# What biaxial strain in the (100) plane gives SiSn2CO8 (C2) the density we are after

The question was at which biaxial strain in the (100) plane the density of SiSn2CO8 (C2) reaches 3.908 g/cm³, to within 0.007 g/cm³. I've tried to answer it with PET-OMat-S calculations in UPET 0.3.1. I should mention that I'm limited to 0, +1, +2 and +3 %, and runs at any other setting aren't possible.

To begin with I did a run at 0 % and got 3.951 g/cm³. Because stretching a crystal usually lowers its density, a value that is too high tells you which side of the range to search. I therefore went to +2 % and got 3.867 g/cm³. A linear estimate from the last two points puts the target at roughly +1.0 %, so the next run was at +1 %, the closest available setting, giving 3.909 g/cm³. That falls within the tolerance, so no further runs were needed.

All the runs are set out below in chronological order.

```
strain (%)  density (g/cm³)
0                     3.951
2                     3.867
1                     3.909
```